We had 9 crystals of space group I-42d and wanted one with a Grüneisen parameter of 1.134, give or take 0.030. Each candidate took its own PBEsol calculation in VASP, one after the other.

Earlier calculations had already given us the shear modulus of all the candidates. They are listed here.

```
candidate,shear modulus (GPa)
GaAlSb2,30
Al2AsP,43
CuPN2,104
In2AsP,29
GaAlN2,112
Mg2TeS,14
NaPN2,86
TlCuSe2,19
AlCuSe2,29
```

Earlier work on crystals of space group I-42d had shown that a higher shear modulus mostly meant a larger Grüneisen parameter, so we chose accordingly.

We started with GaAlSb2, which gave 0.550. To bring the value up, the next pick had a higher shear modulus. It was NaPN2, whose shear modulus was 86 GPa, and the result was 1.126. That result met the target, and we were done after two runs.